Goal: among 11 crystals of four elements, one with an elastic constant C33 of 68 GPa, within 8 GPa. Candidates run one by one with PET-OMAD-S in UPET 0.3.1.

The table gives the mean nearest-neighbour distance of each candidate, taken from earlier calculations.

```
candidate,mean nearest-neighbour distance (Å)
Zn4TeSeS2 (R3m),2.3794
AgSbTeSe (R3m),2.8514
Ca6BiPCl6 (P4/mmm),2.8253
Ca6As2Br3Cl3 (P-4m2),2.8482
Ta4NbVN6 (P-6),2.0625
La2Sc2SiPb (I4mm),3.0017
InBSbP (R3m),2.1820
BeCd2Te2Se (P3m1),2.5718
AlGaIn4N6 (P3m1),2.0439
Cd4SnTe4Se (R3m),2.9608
GeSn2Te2Se (P3m1),2.9385
```

Among crystals of four elements, a larger mean nearest-neighbour distance has mostly gone with a lower elastic constant C33 in earlier results. The choice follows this.

Beginning with Zn4TeSeS2, the result is 121 GPa. To bring the result down, BeCd2Te2Se was tried, having a larger mean nearest-neighbour distance of 2.5718 Å. It gives 100 GPa. By a straight line through the last two points, the target lies near 2.8650 Å in mean nearest-neighbour distance. AgSbTeSe (2.8514 Å) is nearest and gives 70 GPa. That meets the target. The search ends with this crystal after three runs.